This search looks for the biaxial strain in the (0001) plane at which the volume per atom of HfSeS (P3m1) equals 23.157 Å³ within 0.070 Å³. Each run is a rev-vdW-DF2 calculation in CP2K 2026.2. Runs are possible at -3.6, -2.4, -1.2 and 0 %, and at no settings outside this list.

The first run, at 0 %, gives 23.597 Å³. At this point the result was too high. It is known that stretching a crystal usually gives it more volume, so the next run used −1.2 % and gave 23.160 Å³. This result is close enough to the target of 23.157 Å³, and I end the search after two runs.